# Thickness of a film with (11-20) faces and the ionisation energy of AlGa2AsP2 (P3m1)

The thickness of a film with (11-20) faces required for AlGa2AsP2 (P3m1) to have an ionisation energy of 5.217 eV, within a tolerance of 0.009 eV, is found through a series of RPBE calculations in GPAW. A relaxation with PBEsol preceded these calculations and supplied the crystal structures. Calculations are available only at the settings 3.9, 5.9, 7.8 and 9.8 Å.

Starting at 7.8 Å, the calculation returns 5.198 eV. The value is below the target, but one result cannot show how the setting should change. A second run at 9.8 Å gives 5.151 eV. Reversing the direction of the last step, the next run at 5.9 Å gives 5.221 eV. This value lies within the tolerance of the target, so the search stops here.